At which strain along [0001] under uniaxial stress does the minimum direct gap of GaN (wurtzite) reach 1.722 eV, within 0.010 eV? Calculations with PBEsol in VASP answer this. Runs are possible only at -2, -1, 0, +1 and +2 %.

Starting at 0 % yields 1.901 eV.
That is too high, and one run does not show which way to go, so a second run follows at +1 %. It gives 1.814 eV.
By a linear estimate, the target lies at about +2.1 %. Running at the nearest setting, +2 %, yields 1.720 eV.
This falls within the tolerance, so the search for 1.722 eV ends with three runs.

Run log, in chronological order:

| strain (%) | minimum direct gap (eV) |
|---|---|
| 0 | 1.901 |
| 1 | 1.814 |
| 2 | 1.720 |